Calculations with PBE+D3 in ABINIT are used to find the biaxial strain in the (0001) plane at which the band gap of SnC (P6_3mc) equals 0.894 eV to within 0.007 eV. The geometries were taken from a previous relaxation with PBEsol. Only -1.6, -0.8, 0, +0.8 and +1.6 % are available as settings for the runs.

The initial calculation is made at 0 % and returns 0.867 eV. The result lies below the target. A second run at +1.6 % is made to find the direction and yields 0.699 eV. Wrong direction. Going back past the earlier setting to -0.8 % gives 0.898 eV. This agrees with the target within tolerance, which ends the search.